The aim was to find, among 14 crystals that contain cadmium, a crystal with a formation energy of -1.2549 eV/atom within 0.0500 eV/atom. Calculations used PBE in GPAW 26.7.0, one candidate after another. Earlier calculations provide the mean nearest-neighbour distance for all candidates. The table lists them.

```
candidate	structure	mean nearest-neighbour distance (Å)
Zn2CdTe2Se	P3m1	2.613
Cd2TeSe	Amm2	2.760
Ca4Cd4As3PCl4	P-6m2	2.690
HgCdSe2	P-4m2	2.689
CdS	rock salt	2.744
CdAs	NiAs type	2.861
Ti2CdGeO6	R3	1.971
MnCdPI	P3m1	2.679
BaSrCd4As4	C2/m	2.855
ZnCdO2	P3m1	2.045
ScAlCdTe4	I-4	2.707
MgCd5O6	Cm	2.141
CdO	rock salt	2.381
CdHgTeSe	R3m	2.749
```

Earlier results for crystals that contain cadmium show that those with a larger mean nearest-neighbour distance mostly have a higher formation energy. We used this to guide the choice.

The first calculation, for ScAlCdTe4, gives -0.6212 eV/atom. The value is too high. The next candidate, Zn2CdTe2Se, has a smaller mean nearest-neighbour distance of 2.613 Å and gives -0.4945 eV/atom. For Zn2CdTe2Se, the value went the wrong way. The mean nearest-neighbour distance alone does not decide the result. To lower the result, we chose MgCd5O6, whose mean nearest-neighbour distance is smaller (2.141 Å). This gives -1.2573 eV/atom. The result is within the tolerance, so the search ends with this crystal after three runs.